We determine the pressure at which the density of Mg3Al2O6 (R3m) reaches 3.30 g/cm³ within 0.01 g/cm³, using PBE+D3 calculations in SIESTA. The accessible settings are limited to 0, 4, 8 and 12 GPa.

Starting from 0 GPa, the result is 3.13 g/cm³. At this stage the result is too low. It is known that pressure raises the density. The search therefore moves to 4 GPa, which yields 3.21 g/cm³. Following a straight line through the latest pair of runs points to roughly 8.5 GPa. The calculation at 8 GPa returns 3.29 g/cm³. Agreement with the target of 3.30 g/cm³ is within the tolerance, which concludes the search after three runs.